Screening crystals of two elements for a target density

One candidate at a time, the density of 14 crystals of two elements is calculated with PET-OMat-S in UPET 0.3.1 until one comes to 6.36 g/cm³ within 0.40 g/cm³. The candidates are listed below with their mean atomic mass, which is already known.

```
candidate    structure  mean atomic mass (u)
MgZn2         P6_3/mmc                 51.69
CuSe2             Pnnm                 73.83
CoPd         NiAs type                 82.68
WP           NiAs type                107.41
Si5Ge             P31m                 35.51
NbGa12            Im-3                 71.51
AlSb              Cmcm                 74.37
Cu5Ru2            R-3m                 74.27
Ge7Sn5              P3                 91.83
ZrHg3       Cu3Au type                173.25
W2Te             P-3m1                165.09
W3Mo2             Fmmm                148.68
TaW5              Cmmm                183.36
FeGe       zinc blende                 64.24
```

Earlier results for crystals of two elements show that those with a higher mean atomic mass mostly have a higher density, which guides the choice.

Candidate one is W3Mo2: 15.41 g/cm³. The last result is too high, so a crystal with a lower mean atomic mass comes next: FeGe, at 64.24 u. It gives 5.29 g/cm³. The straight line through the two latest results meets the target at a mean atomic mass near 73.17 u. The next candidate, CuSe2 (73.83 u), returns 6.17 g/cm³. The result is close enough to the target, and the search among crystals stops here.